The question here is at which strain along [100] under uniaxial stress the volume per atom of Hf5NbN6 (C2/m) reaches 11.25 Å³, within 0.01 Å³. We answer it with PBEsol calculations in VASP. The list of possible settings is short: -2, -1, 0, +1 and +2 %. Nothing outside that list can be run.

First we try 0 %. The result is 11.19 Å³. The result is too low. It helps to recall that stretching a crystal usually gives it more volume. Following that, we try +2 %, which gives 11.30 Å³.

If we draw a straight line through the last two points, it hits the target near +1.1 %. So we run at +1 %, the closest available setting, and get 11.25 Å³. That is within the tolerance of the target, so the search ends here.

Here are all the runs described above, in the order they were made.

| strain (%) | volume per atom (Å³) |
|---|---|
| 0 | 11.19 |
| 2 | 11.30 |
| 1 | 11.25 |